Which of 12 crystals that contain nitrogen has an effective electron mass of 0.95 mₑ? A deviation of up to 0.04 mₑ is accepted. The effective electron mass is computed with AM05 in SIESTA, for one crystal after another.

Earlier calculations give the band gap for every candidate. They are listed below.

| candidate | band gap (eV) |
|---|---|
| Li2CN2 (I4/mmm) | 3.937 |
| Al6GaAs6N (Cm) | 0.610 |
| NaNF6 (Fm-3m) | 1.563 |
| Ti2SN2 (Cmc2_1) | 1.312 |
| SrMg2N2 (P4mm) | 1.173 |
| AlGaIn2N4 (I-4) | 1.068 |
| Li2SiN2 (I4/mmm) | 0.855 |
| InBN2 (P3m1) | 0.790 |
| Ti2N2O (Cmc2_1) | 2.106 |
| Hf3SiGe2N8 (Pm) | 1.977 |
| KLaBrN (R3m) | 2.192 |
| Al2In3BN6 (Cm) | 1.102 |

The choice of candidates is guided by earlier results for crystals that contain nitrogen. In these, the effective electron mass is mostly larger when the band gap is larger. The search begins with AlGaIn2N4, which gives an effective electron mass of 0.13 mₑ. The result lies below the target. The search moves to a larger band gap. The next candidate is KLaBrN, with 2.192 eV. It yields 0.44 mₑ. The value is too low. Li2CN2 is calculated next, because its band gap of 3.937 eV is larger. The result is 0.93 mₑ. This crystal meets the tolerance. The search among candidates is complete.